Suppose we want the ionisation energy of Sc2O3 (P-3m1) to be 6.879 eV, give or take 0.010 eV. What thickness of a film with (0001) faces is needed? Calculations with PBE, using VASP, will tell us. These calculations start from crystal structures that had been relaxed with another method, namely PBEsol. Each calculation has to use one of the settings listed here: 5.5, 11.1, 16.6 and 22.2 Å.

At 5.5 Å, the first run comes out at 7.044 eV. Our first run sat at one end of the range of settings, and the value it gave was too high. The only way forward is towards the other end, so we try 11.1 Å next and obtain 6.958 eV.

That step was in the right direction but fell short, so we continue to 16.6 Å, which gives 6.875 eV. We have found it: 16.6 Å gives 6.875 eV, close enough to 6.879 eV.